Using Stillinger-Weber in LAMMPS, we determine at which share of Se replaced by Te the density of ZnHgSeS (P3m1) comes to 6.580 g/cm³, within 0.006 g/cm³. Calculations are available only at the following settings: 0, 25, 50, 75 and 100 %.

The first run, at 0 %, gives 6.518 g/cm³. Run one used an extreme setting and fell short of the target. With only one direction left to try, 25 % came next and gave 6.547 g/cm³. Drawing a straight line through the last two points gives about 53 % for the target. The nearest setting we can use is 50 %. It gives 6.577 g/cm³. This is close enough to 6.580 g/cm³ to stop, after three runs in total.